Using VASP and PBE+D3(BJ), the change in volume per atom is calculated for candidates from a set of 16 point defects in crystals that contain titanium, one at a time, until a value within 0.20 % of 3.45 % is found. The candidates and their distance to the site's neighbours, as obtained in earlier calculations:

| candidate | crystal structure | defect | mean distance to neighbours (Å) |
|---|---|---|---|
| TiMoSeS3 | P3m1 | Cl-doped, cell of 24 atoms | 2.51 |
| TiMoTe2S2 | P-6m2 | 25% Nb | 2.76 |
| ZrHfTi2Se8 | P2/m | As-doped, cell of 24 atoms | 2.67 |
| TiSnSeS3 | P3m1 | P-doped, cell of 24 atoms | 2.46 |
| TiPtSe4 | P-3m1 | Sc-doped, cell of 24 atoms | 2.66 |
| HfTiGe2O8 | Pmm2 | 6.25% Cl | 2.49 |
| ZrHfTi2S8 | P2/m | Sb-doped, cell of 24 atoms | 2.56 |
| TiBrN | Pmmn | 25% S | 2.44 |
| HfTiSe4 | P-3m1 | Br-doped, cell of 24 atoms | 2.68 |
| TiSe2 | CdI2 type | Nb-doped, −3.6% biaxial strain in the (0001) plane, cell of 27 atoms | 2.56 |
| TiSnTe4 | P3m1 | In-doped, cell of 24 atoms | 2.92 |
| TiSeS | P-3m1 | 25% Bi | 3.02 |
| TiSn2S6 | P-3m1 | Ta-doped, cell of 36 atoms | 2.48 |
| Hf2TiS6 | C2/m | Cl-doped, cell of 27 atoms | 2.62 |
| TiSn3Se4S4 | P3m1 | Al-doped, cell of 36 atoms | 2.56 |
| TiAsCl | P3m1 | 25% S, −1% biaxial strain in the (0001) plane | 2.41 |

The choice is guided by earlier results for point defects in crystals that contain titanium: in these, the change in volume per atom is mostly larger where the distance to the site's neighbours is larger.

Candidate 1: TiMoTe2S2 with 25% Nb. Calculated change in volume per atom: 0.70 %.

To raise the result, TiSeS with 25% Bi is chosen, whose distance to the site's neighbours is larger (3.02 Å). Its value is 3.46 %.

The search is complete: the crystal sought has been identified after two runs.